Selecting from crystals of space group Pmmm by formation energy

To find a formation energy of -0.444 eV/atom, within 0.070 eV/atom, among 10 crystals of space group Pmmm, we calculate the formation energy of single candidates in turn, with PBEsol in SIESTA 5.4.2.

For each candidate, the table lists the mean nearest-neighbour distance from earlier calculations.

<table>
<tr><th>candidate</th><th>mean nearest-neighbour distance (Å)</th></tr>
<tr><td>TiAl4CoNi2</td><td>2.5031</td></tr>
<tr><td>NiCuPdSb</td><td>2.6665</td></tr>
<tr><td>CuPbSO</td><td>2.2994</td></tr>
<tr><td>Ti2CN</td><td>2.1152</td></tr>
<tr><td>Ba2YCu3O7</td><td>2.0802</td></tr>
<tr><td>MnFe2Co</td><td>2.4206</td></tr>
<tr><td>ZrCo7Si8</td><td>2.3569</td></tr>
<tr><td>FeNiPdPt</td><td>2.6232</td></tr>
<tr><td>Ba2ScCu3O7</td><td>2.0575</td></tr>
<tr><td>Ba2LaCu3O7</td><td>2.1049</td></tr>
</table>

For crystals of space group Pmmm, earlier results suggest that mean nearest-neighbour distance and formation energy mostly rise together. A candidate with a larger mean nearest-neighbour distance is therefore likely to have a higher formation energy, and we choose accordingly. We begin with Ba2LaCu3O7, for which the calculation gives -1.968 eV/atom. The value lies below the target. Moving to a larger mean nearest-neighbour distance, we calculate TiAl4CoNi2, whose mean nearest-neighbour distance is 2.5031 Å, and get -0.474 eV/atom. This crystal meets the requirement, which completes the search.